The band gap is calculated with evGW@r2SCAN in VASP for one candidate at a time, until one of 8 crystals that contain carbon gives 3.657 eV within 0.070 eV. The calculations were based on structures previously relaxed with HSE06. For each candidate, the known mean atomic mass is given in the following table.

\begin{tabular}{lrr}
\hline
candidate & structure & mean atomic mass (u) \\
\hline
SiC & P6\_3mc & 20.05 \\
Si3Ge4SnC8 & Fmm2 & 36.85 \\
SiGe2SnC4 & I2\_12\_12\_1 & 42.51 \\
GeSnC2 & P-4m2 & 53.84 \\
Na2CO3 & P6\_3/mmc & 17.66 \\
SiGe4Sn3C8 & Fmm2 & 48.18 \\
Cu4Se3C4SN4 & R3m & 39.20 \\
GeSiC2 & P-4m2 & 31.18 \\
\hline
\end{tabular}

Among crystals that contain carbon, a higher mean atomic mass has mostly been found together with a smaller band gap in earlier calculations, and the search is guided accordingly.

The search starts with SiGe2SnC4, for which 2.077 eV is obtained.

This is too low, so a crystal with a lower mean atomic mass is taken next: GeSiC2, with 31.18 u. It gives 2.216 eV.

Too low. A lower mean atomic mass is chosen next, that of SiC (20.05 u), which yields 3.449 eV.

A straight line through the last two results puts the target at a mean atomic mass of about 18.17 u. Na2CO3 comes nearest among those left (17.66 u) and gives 7.252 eV.

The search was ended without a match. From the results obtained and the rule applied in the search, the wanted crystal is expected to have a mean atomic mass between 17.66 u and 20.05 u, but none of the untried candidates falls in this range. The closest value was found for SiC, at 3.449 eV.